The aim here is to find the pressure at which the change in volume per atom of Cd2SeS (P3m1) comes to -3.205 %, within 0.100 %. Each step is an r2SCAN calculation run in VASP. Since calculations could be done at 0.5, 1, 1.5 and 2 GPa only, the question must be answered among these values.

The search opens with a run at 1.5 GPa, which gives -2.491 %. This is too high, and a single run does not tell us which way to move, so a second run is made at 1 GPa. It gives -1.696 %. Drawing a straight line through the last two results, we expect the target near 1.95 GPa. We therefore run at 2 GPa, the closest available setting, and obtain -3.255 %. We stop here, since -3.255 % at 2 GPa lies within the tolerance. This took three runs.